I look for the biaxial strain in the (001) plane that gives Ta3VO10 (Pm) a minimum direct gap of 1.878 eV, within 0.004 eV. Method: r2SCAN, run in GPAW 26.7.0. My choice is limited to -3, -1.5, 0, +1.5 and +3 %.

Starting point 0 %. Result: 1.905 eV.

The result is too high. With only one point I do not know which way to move, so I run -3 %: 1.996 eV.

The last two points, joined by a straight line, put the target near +0.9 %. Closest available: +1.5 %. It gives 1.889 eV.

Right way, too small a step. I try +3 %, which gives 1.869 eV.

Neither +1.5 % nor +3 % is within the tolerance, although the target falls between their results. Closest: +3 %, giving 1.869 eV. Linear interpolation puts 1.878 eV at about +2.3 %.